The goal is the biaxial strain in the (001) plane at which CsHgF3 (cubic perovskite) has a volume per atom of 19.801 Å³, to within 0.040 Å³. Each run uses PBE+D3(BJ) in SIESTA. Only -1, 0, +1 and +2 % are open to calculation.

We start at 0 % and get 19.316 Å³. The value so far is too low. Since stretching a crystal usually gives it more volume, the next setting is +2 %. It gives 19.818 Å³.

The target is 19.801 Å³, and this result lies within the tolerance. We stop here. An interpolation between runs puts exactly 19.801 Å³ at about +1.93 %.